## Biaxial strain in the (0001) plane required for a target maximum zone-centre phonon frequency without LO shift in Ga4TeSe2S (P3m1)

Calculations with PET-MAD-S 1.6+D3(BJ) in UPET 0.3.1 were used to find the biaxial strain in the (0001) plane at which the maximum zone-centre phonon frequency without LO shift of Ga4TeSe2S (P3m1) came to 335 cm⁻¹, to within 2 cm⁻¹. Runs were available for -4.5, -3, -1.5 and 0 %, and only for these.

At 0 %, the starting point, the result was 324 cm⁻¹. Next came -3 %, which gave 343 cm⁻¹. It was chosen because the first run, made at an extreme setting, had given a value that was too low, leaving settings on one side only. Taking a straight line through the previous two runs, the target lay at about -1.7 %. -1.5 % was the nearest setting available and gave 334 cm⁻¹. The result lay within the tolerance of the target, so no further runs were made.